A target band gap: choosing among crystals of two elements

Suppose we need a band gap of 3.17 eV, within 0.10 eV, and have 13 crystals of two elements to choose from. Using mBJ in VASP, we calculate the band gap of one candidate after another. All structures had first been relaxed with a separate method, r2SCAN.

Each candidate's mean atomic mass is already available:

```
candidate  structure  mean atomic mass (u)
Ag2Te           Cmcm                 114.4
Ga2O3           C2/m                  37.5
ZnS         wurtzite                  48.7
CdS         wurtzite                  72.2
AlO           I4/mmm                  21.5
CaH2            Pnma                  14.0
SiC             P3m1                  20.0
RuSb2           Pnnm                 114.9
CdS           P6_3mc                  72.2
Ta2O5           Pbam                  63.1
IrAs2         P2_1/c                 114.0
MoN2        P6_3/mmc                  41.3
HgS         wurtzite                 116.3
```

Earlier results for crystals of two elements show that those with a higher mean atomic mass mostly have a smaller band gap. We use this to guide the choice.

1. We start with RuSb2. Its band gap comes out as 0.18 eV.
2. Too low. We pick a crystal with a lower mean atomic mass, MoN2 (41.3 u), and get 1.23 eV.
3. The result is below the target, so we move to a lower mean atomic mass. The crystal SiC, at 20.0 u, gives 2.92 eV.
4. Draw a straight line through the last two results: it reaches the target at a mean atomic mass of about 16.8 u. Among those left, CaH2 with 14.0 u is nearest. Its result is 4.44 eV.

The search ends here without a match. From the results so far and the search rule, the crystal we want should have a mean atomic mass between 14.0 u and 20.0 u, but none of the untried candidates falls in that range. The closest result was that of SiC, at 2.92 eV.